Runs with r2SCAN in VASP are used to locate the strain along [001] under uniaxial stress at which the transverse strain of CaWO4 (I4_1/a) equals −0.6 %, within 0.1 %. The calculations can be done at -3, -1.5, +1.5 and +3 % and at no other settings.

First run at +1.5 %: −0.3 %. Current value: too high. Since a crystal that is stretched in one direction usually shrinks across it, the next setting is +3 %. Result: −0.6 %. That meets the target −0.6 % within tolerance. Search stopped after two runs.